Using PBE+D3 in VASP, we calculate the band gap of 10 crystals of two elements one at a time until one reaches 2.74 eV, within 0.30 eV. Earlier calculations give the mean nearest-neighbour distance of each candidate, as listed in the following table.

| candidate | structure | mean nearest-neighbour distance (Å) |
|---|---|---|
| CaF2 | fluorite | 2.38 |
| NaSb | P4/mmm | 3.24 |
| BiSb | P2_1/m | 2.99 |
| MgF2 | fluorite | 2.15 |
| InSe | R3m | 2.67 |
| GaAs | NiAs type | 2.68 |
| SnO2 | I4_1/amd | 2.08 |
| Mg3Bi2 | P-3m1 | 2.95 |
| CdF2 | fluorite | 2.37 |
| SrF2 | fluorite | 2.53 |

Among crystals of two elements, a larger mean nearest-neighbour distance has mostly gone together with a smaller band gap in earlier results, and the search makes use of this.

1. We begin with InSe, for which the calculation gives 0.22 eV.
2. Since the value is too low, we move to a crystal with a smaller mean nearest-neighbour distance, namely CdF2 at 2.37 Å. Its result is 2.92 eV.

This crystal is therefore the one being looked for, and the search stops.